### The band gap of crystals that contain gallium: locating a target value

The task is to find, among 9 crystals that contain gallium, a crystal whose band gap is 0.321 eV. A deviation of 0.050 eV is allowed. The calculations use revTPSS in VASP, one crystal after another. The structures used here come from an earlier relaxation with PBEsol. For every candidate we already know the mean atomic mass. The table gives it.

```
candidate   structure  mean atomic mass (u)
Ga2InB2P5       I-4m2                 43.08
AlGaIn2Sb4       Pmm2                101.67
GaInAsN          P3m1                 68.37
Ga3AlN4          R-3m                 36.52
Al3Ga2AsP4        R3m                 41.92
AlGa3In2N6         Cm                 45.82
VGaO4            Cmmm                 30.78
ScAl3Ga2N6         Cm                 29.12
Y2ScGaN4          R3m                 43.56
```

Among crystals that contain gallium, a higher mean atomic mass mostly goes with a smaller band gap. This is known from earlier results, and it guides our choice.

We start with ScAl3Ga2N6. The result is 3.090 eV. This is too high. So we pick a crystal with a higher mean atomic mass: AlGaIn2Sb4, with 101.67 u. It gives 0.295 eV. This crystal meets the target of 0.321 eV. We stop after two runs.